# Finding a crystal with a wanted minimum direct gap among crystals that contain nitrogen

The task is to find which of 15 crystals that contain nitrogen comes to a minimum direct gap of 1.78 eV, allowing 0.10 eV. The candidates are calculated with PBE in GPAW 26.7.0, one at a time. For the relaxation of the crystal structures, PBEsol was used, a different method from the one behind these values. The table below lists the known mean atomic mass for each of the candidates.

| candidate | structure | mean atomic mass (u) |
|---|---|---|
| Al3Ga3As2N4 | Cm | 41.3 |
| GaAlN2 | P-6m2 | 31.2 |
| HfGe5N8 | I-4 | 46.7 |
| YAl6GaN8 | C2/m | 27.0 |
| YScInN3 | Imm2 | 48.5 |
| Li2Cu2NCl | Immm | 31.7 |
| Y6ZnSiN8 | Pm | 46.2 |
| MgGaInSnN4 | Pm | 47.9 |
| Sc2AlN3 | Immm | 26.5 |
| Y3Sc2GaN6 | Cm | 42.5 |
| Al3InN4 | P3m1 | 31.5 |
| MgZnSi2N4 | P2_1 | 25.2 |
| AlN | zinc blende | 20.5 |
| Li4LaNbN4 | P2/m | 31.6 |
| Y3Sc2InN6 | Cm | 46.3 |

Among crystals that contain nitrogen, the minimum direct gap has mostly been found to decrease as the mean atomic mass becomes higher in earlier results, so this helped decide which candidate to try next.

Y3Sc2InN6 is calculated first, with a result of 1.00 eV.

Since the result is below the target, a crystal with a lower mean atomic mass is chosen next. This is Y3Sc2GaN6, whose mean atomic mass is 42.5 u, and it gives 0.92 eV.

With Y3Sc2GaN6, the value moved away from the target instead of closer, which shows that the mean atomic mass does not decide everything. The search therefore continues. Since the result is below the target, a crystal with a lower mean atomic mass is chosen next. This is Li2Cu2NCl, whose mean atomic mass is 31.7 u, and it gives 1.79 eV.

Since this lies within the tolerance, this crystal is the one being searched for.